## Adjusting share of N replaced by C to reach a target density of states near the Fermi level for ZrN (rock salt)

At which share of N replaced by C does the density of states near the Fermi level of ZrN (rock salt) reach 0.210 states/eV per atom, within 0.009 states/eV per atom? I answer this with PBE calculations in VASP 6.6.1. Only the following settings can be used for a run: 0, 33.3, 66.7 and 100 %.

The first run, at 33.3 %, gives 0.284 states/eV per atom.

Too high so far. I need a second point to see the direction, and the run at 66.7 % gives 0.212 states/eV per atom.

This result is close enough to the target of 0.210 states/eV per atom, and I end the search after two runs.